### Matching of a target density within a set of crystals that contain phosphorus

Among 10 crystals that contain phosphorus, the one with a density of 7.86 g/cm³, within 0.08 g/cm³, is sought. The density is calculated for one candidate at a time with PBE in VASP.

The mean atomic mass of each candidate is already known and is listed in the following table.

```
candidate,mean atomic mass (u)
Ga3AsP2 (I-4m2),57.67
B3P2 (P1),18.88
P3N2 (R-3m),24.19
GaInP2 (P-4m2),61.62
Al4B3P (P3m1),21.42
Sc3AlP (Pm),38.56
Al3Sb2P (Cmmm),59.24
Ge3P4 (P4/mmm),48.83
ScBSbP3 (Cmmm),45.07
BiP (WC type),119.98
```

Among crystals that contain phosphorus, earlier results indicate that the density is mostly higher where the mean atomic mass is higher. This trend was used in selecting candidates.

For B3P2, the first candidate, the density is calculated to be 2.77 g/cm³.

As the value falls short of the target, a candidate with a higher mean atomic mass is chosen, namely BiP (119.98 u), which yields 7.86 g/cm³.

This crystal is thus the one sought, and no further candidates were calculated. In total, two runs were made.